We want to find the strain along [110] under uniaxial stress at which CdSiP2 (I-42d) has a minimum direct gap of 1.69 eV, give or take 0.01 eV. To find it, we run r2SCAN calculations in the unnamed code. The available settings are limited to -2.4, -1.6, -0.8 and 0 %.

The first run, at 0 %, gives 1.60 eV. The value from the first run, made at one end of the range of settings, is too low. The remaining candidates all lie on one side of it. Taking -0.8 % next, we get 1.64 eV.

The last two runs, joined by a straight line, put the target at roughly -1.80 %. At -1.6 %, the closest setting to that, the result is 1.67 eV. A linear estimate from the last two runs points to about -2.13 %. The nearest setting we can use is -2.4 %, and it gives 1.69 eV. This lies within the tolerance around the target of 1.69 eV, and the search stops after four runs.